The band gap of BN (Fmm2) depends on the number of layers. Runs with non-SCC DFTB+LJ in DFTB+ are used to find where it comes to 3.80 eV, within 0.01 eV. All calculations start from structures that had been relaxed with rev-vdW-DF2. Runs can only be done at 1, 2, 3 and 4 layers. Nothing in between is available.

The first run, at 4 layers, gives 3.78 eV. Run 1 was at an end of the available range. The value was too low. The search continues on the one remaining side. Setting 3 layers gives 3.80 eV. This meets the tolerance, which ends the search after two runs.